## Search over volume per atom for a set pressure in Sb (bcc)

The aim is to find the volume per atom at which the pressure of Sb (bcc) reaches 4.6 GPa, to within 0.6 GPa. Calculations with BLYP in VASP 6.6.1 are used for this. The available settings are limited to 26.351, 27.549, 28.747, 30.283, 31.142, 32.34 and 33.538 Å³.

The first run, at 33.538 Å³, gives -3.7 GPa. Current value: too low. As a smaller volume means a higher pressure, the search turns to 32.34 Å³, which returns -2.6 GPa. A straight line through the last two runs reaches the target at about 24.50 Å³. The nearest available setting is 26.351 Å³, which gives 8.2 GPa. Drawing a straight line through the last two results gives about 28.35 Å³, so the next run is at 28.747 Å³, the nearest setting. It gives 2.4 GPa. A linear estimate from the last two runs puts the target near 27.84 Å³. The closest setting available, 27.549 Å³, gives 5.0 GPa. That is close enough to 4.6 GPa, and the search finishes here.